Which of 13 films with (010) faces has an electron affinity of 1.425 eV, give or take 0.100 eV? To answer this, we calculate the electron affinity of one candidate after another, using PBEsol in GPAW.

Earlier calculations already give the band gap for each candidate, as listed in the following table.

| candidate | crystal structure | film | band gap (eV) |
|---|---|---|---|
| Al5As3P2(010) | Cm | 7.9 Å | 1.139 |
| Cd5Te4Se(010) | R3m | 4.5 Å | 1.948 |
| SrCa3O4(010) | C2/m | 3.4 Å | 2.306 |
| Al2Ga3Sb3As2(010) | Cm | 8.4 Å | 0.759 |
| AuBiO3(010) | Ama2 | 19.8 Å | 0.672 |
| Si2GeN4(010) | P2_1/m | 4.5 Å | 0.722 |
| ZrO2(010) | P2_1/c | 5.2 Å | 2.240 |
| Ge3Te2S(010) | Cm | 4.0 Å | 0.680 |
| In3Sb2P(010) | Imm2 | 20.1 Å | 0.172 |
| GeSnO4(010) | P2_1/c | 4.6 Å | 2.054 |
| CsI3(010) | Pnma | 13.6 Å | 1.835 |
| Ga5AsP4(010) | Cm | 3.9 Å | 1.798 |
| InCuSeS(010) | Cc | 8.0 Å | 0.719 |

Earlier results for films with (010) faces show that those with a larger band gap mostly have a smaller electron affinity, and we use this to guide the choice of candidates.

The first candidate is Ga5AsP4(010), and the calculation gives 3.655 eV. Since we are above the target, the next candidate should have a larger band gap. We choose SrCa3O4(010), whose band gap is 2.306 eV, and get 1.363 eV. With this result the search is over, because this crystal is the one being sought.